Which of 14 point defects in crystals that contain indium has a maximum gap near the Fermi level of 0.610 eV, within 0.060 eV? The maximum gap near the Fermi level is calculated with PBEsol in GPAW, one candidate at a time.

The table below lists the distance to the site's neighbours for each candidate, taken from earlier calculations.

```
candidate    crystal structure                                                                defect  mean distance to neighbours (Å)
Cs2LiInCl4                P4mm                                             S-doped, cell of 32 atoms                             2.41
Al2InAsP2                 P3m1                                            Mg-doped, cell of 24 atoms                             2.49
In2O3                     R-3c                                                              12.5% Sn                             2.13
AlInAsP                    R3m  Sn-doped, −1.5% biaxial strain in the (0001) plane, cell of 28 atoms                             2.58
Al2GaIn2Sb5               Imm2                                                                10% Sn                             2.64
Al3Ga2InAs6               P3m1                                                               16.7% C                             2.24
Li2AlInSe4                 I-4                                            Si-doped, cell of 32 atoms                             2.40
AlInP2                     R3m                                                                25% Sn                             2.59
In2SbI                       –                                                       11.1% Se, sheet                             2.70
AlInO3                     R3m                                                                25% Ge                             2.00
Sc4AlInN6                   Cm                                                                25% Cd                             2.34
Al2In3As2P3                 Cm                                                              16.7% Si                             2.55
AlInTeC                    R3m                                                                25% As                             2.44
SrInAs                    P3m1                                                                25% Na                             3.04
```

For point defects in crystals that contain indium, previous results indicate that the maximum gap near the Fermi level is mostly smaller where the distance to the site's neighbours is larger. Candidates are chosen accordingly.

1. Starting with AlInP2 with 25% Sn, the result is 0.359 eV.
2. The value lies below the target. The next candidate has a smaller distance to the site's neighbours: Al2In3As2P3 with 16.7% Si, at 2.55 Å, which gives 0.773 eV.
3. As the value is above the target, Sn-doped AlInAsP is tried next, having a larger distance to the site's neighbours (2.58 Å). It yields 0.619 eV.

This crystal fulfils the requirement. No further candidates are examined.